The strain along [1-100] under uniaxial stress needed for a given mean nearest-neighbour distance of InSe (P6_3/mmc)

Here I looked for the strain along [1-100] under uniaxial stress that gives InSe (P6_3/mmc) a mean nearest-neighbour distance of 2.7022 Å, allowing a deviation of 0.0005 Å. All runs used rVV10 in the unnamed plane-wave code. Keep in mind that we can only run the calculations at -1, 0, +1 and +2 %, so the answer has to be one of those settings.

The first run, at 0 %, gives 2.7000 Å. The current result is too low, and stretching a crystal usually moves its atoms apart. Putting those two together, the next setting to try was +1 %. It gave 2.7019 Å. Since this is within the tolerance, the search is finished, with two runs in total.